Target: a film height of 3.209 Å for Sn3Se4S2 (single layer), within 0.004 Å. The setting varied is share of Sn replaced by Ge, and each run uses PBEsol in GPAW. No settings other than 0, 33.3, 50 and 83.3 % are available for calculation.

The first run, at 50 %, gives 3.202 Å.

This is too low, and one run does not show which way to move, so a second run is made at 0 %. It gives 3.265 Å.

With the target bracketed by 0 % and 50 %, the next run is at 33.3 %, which gives 3.211 Å.

That meets the target of 3.209 Å within the tolerance, and the search stops after three runs.